Which biaxial strain in the (0001) plane gives SnSeS (P3m1) a strain normal to the plane of -0.64 %, within 0.10 %? To find out, we ran PET-MAD-S 1.6+D3(BJ) calculations in UPET at several settings. Only the settings -1.5, -0.75, +0.75 and +1.5 % were available for the runs.

Starting at -0.75 %, we obtain 0.62 %. With the value too high, the choice of the next setting follows from the fact that a crystal that is stretched in a plane usually gets thinner across it. Accordingly, +1.5 % is tried next, and it yields -1.25 %. Based on a linear estimate through the last two runs, the target should lie at about +0.77 %. At +0.75 %, the nearest available setting, the result is -0.61 %. The search is therefore complete after three runs.